Among 9 silicon-doped crystals that contain carbon, the aim was a gap between filled and empty levels of 3.99 eV to within 0.20 eV. Each candidate was calculated in turn with r2SCAN in VASP. The table below lists the distance to the site's neighbours of each candidate from earlier calculations.

```
candidate  crystal structure                                                                defect  mean distance to neighbours (Å)
Na2MgC2O6                R-3                                            Si-doped, cell of 44 atoms                             1.56
Al4C3                   R-3m  Si-doped, −1.5% biaxial strain in the (0001) plane, cell of 28 atoms                             2.19
CuCSN                 P6_3mc                                            Si-doped, cell of 32 atoms                             1.64
Y2CS                    R-3m                                            Si-doped, cell of 28 atoms                             2.74
Ag2CO3                P2_1/m                                            Si-doped, cell of 36 atoms                             1.61
C                    diamond                                            Si-doped, cell of 54 atoms                             1.72
ScAl3C3             P6_3/mmc                                            Si-doped, cell of 42 atoms                             1.93
GeC7                   P-43m                                            Si-doped, cell of 64 atoms                             1.76
Y2CN2O2             P6_3/mmc                                            Si-doped, cell of 42 atoms                             1.57
```

The choice was guided by earlier results for silicon-doped crystals that contain carbon: a larger distance to the site's neighbours mostly went with a smaller gap between filled and empty levels.

1. The gap between filled and empty levels of Si-doped Al4C3, the first candidate, was 0.09 eV.
2. The result was below the target, so Si-doped Na2MgC2O6 came next, at a smaller distance to the site's neighbours of 1.56 Å. It gave 5.17 eV.
3. The linear estimate pointed to a distance to the site's neighbours of about 1.71 Å. Among the remaining candidates, Si-doped C was nearest with 1.72 Å, and it gave 4.00 eV.

This was the crystal the search had been looking for, found after three runs.